Search for the biaxial strain in the (10-10) plane that brings the density of Ru3Re (P6_3/mmc) to 14.801 g/cm³, within 0.020 g/cm³, using PET-OMAD-S calculations in UPET. Possible settings for the runs: 0, +0.75, +1.5 and +2.25 % only.

First run at 0 %: 14.947 g/cm³. The result is too high, and stretching a crystal usually lowers its density. Moved to +1.5 % accordingly, which gives 14.658 g/cm³. The last two runs, joined by a straight line, meet the target at roughly +0.76 %. Using +0.75 %, the nearest available, gives 14.802 g/cm³. That meets the target of 14.801 g/cm³ within tolerance. No further runs needed.